Which biaxial strain in the (110) plane gives Li2O (antifluorite) a volume per atom of 7.94 Å³, within 0.02 Å³? Runs with LDA in SIESTA settle it. The available settings are 0, +0.8, +1.6 and +2.4 %, and no others can be run.

A run at 0 % yields 7.83 Å³. The value so far is too low. Since stretching a crystal usually gives it more volume, the next setting is +1.6 %. It gives 8.03 Å³. A linear estimate from the last two runs puts the target near +0.88 %. The closest setting, +0.8 %, gives 7.93 Å³. This meets the target of 7.94 Å³ within the tolerance, and the search ends after three runs.